Using VASP and PBE, we sought the biaxial strain in the (001) plane at which the minimum direct gap of Si2GeN4 (P2_1/m) comes to 3.53 eV, with a tolerance of 0.01 eV. The calculations are limited to -0.8, 0, +0.8 and +1.6 %.

First result: 3.49 eV, at 0 %. That is too low, and one run does not show which way to go, so a second run follows at +0.8 %. It gives 3.44 eV. A straight line through the last two runs reaches the target near −0.64 %. The nearest available setting, −0.8 %, gives 3.53 eV. That is within tolerance, so no further run is needed. The search took three runs.